This section describes a search among 12 crystals that contain tin for a density of 3.1 g/cm³ (tolerance 0.1 g/cm³). Candidates were calculated sequentially with LDA in CP2K. For all candidates, the mean atomic mass is available beforehand, as listed below.

| candidate | mean atomic mass (u) |
|---|---|
| Mg6GaSn (P4/mmm) | 41.8 |
| NiCu4AgSn2 (Pm) | 82.3 |
| Si5SnN8 (Pm) | 26.5 |
| CdSn3Se2S2 (R-3m) | 86.3 |
| Si3Sn (Pm) | 50.7 |
| Si4Sn (C2/m) | 46.2 |
| ZnSnTe2 (R-3m) | 109.8 |
| Si7Sn (Cm) | 39.4 |
| Ge3SnTe4 (C2/m) | 105.9 |
| ZnSnPbS4 (R3m) | 74.2 |
| SiSn (P3m1) | 73.4 |
| GeSnSb4Te8 (R-3m) | 121.4 |

Among crystals that contain tin, a higher mean atomic mass has in earlier results mostly gone with a higher density. The selection of candidates was guided accordingly. The first calculation, for SiSn, yields a density of 4.7 g/cm³. As the result exceeds the target, we turned to Si4Sn, whose mean atomic mass is lower (46.2 u). The calculated value is 3.5 g/cm³. Joining the last two points by a straight line suggests a mean atomic mass of roughly 37.1 u. We therefore calculated Si7Sn (39.4 u), the closest of those left, obtaining 3.1 g/cm³. This crystal meets the requirement, and no further candidates were examined.